### How I picked one of the point defects in crystals that contain nitrogen for its defect formation energy

To find which of 10 point defects in crystals that contain nitrogen reaches a defect formation energy of 9.40 eV (within 0.30 eV), I ran PBE in the unnamed code on one candidate after another. I collected the outward shift of the neighbours of the candidates from earlier calculations in this table:

```
candidate  crystal structure                                                                                defect  mean outward shift of neighbours (Å)
Zr5C2N3                 R-3m                                             N vacancy (site 2 of 2), cell of 39 atoms                                  0.06
ZrHfN2                  C2/m                                   N vacancy (next to 2 Hf and 4 Zr), cell of 31 atoms                                  0.05
SiGe4SnN8                R3m                                            Ge vacancy (4-fold site), cell of 27 atoms                                  0.14
Ta2Nb3N5               P-6m2                                                   Nb-on-Ta antisite, cell of 40 atoms                                  0.01
ScIn2N3               Cmc2_1                                                          Sc vacancy, cell of 23 atoms                                  0.30
Ta4Co2N                Fd-3m                                                   Ta-on-Co antisite, cell of 28 atoms                                  0.02
Si2GeN4                 Imma                                            Si vacancy (6-fold site), cell of 27 atoms                                  0.37
Sc2InN3                 Immm                                                   Sc-on-In antisite, cell of 30 atoms                                 -0.06
Zr2Hf2N3                 R3m  Zr vacancy (3-fold site), −0.8% biaxial strain in the (0001) plane, cell of 27 atoms                                  0.05
Fe3Mo3N                Fd-3m                                            Fe vacancy (6-fold site), cell of 27 atoms                                 -0.13
```

Among point defects in crystals that contain nitrogen, a larger outward shift of the neighbours has mostly gone with a higher defect formation energy in earlier results. I relied on that when picking candidates.

The first run, on the Fe vacancy in Fe3Mo3N, gives 1.62 eV. To bring the value up, the N vacancy in Zr5C2N3 is chosen for its larger outward shift of the neighbours (0.06 Å). Result: 2.93 eV. The value is too low, so the Sc vacancy in ScIn2N3 is tried next for its larger outward shift of the neighbours of 0.30 Å. It gives 9.55 eV. This is the one, and the search ends here.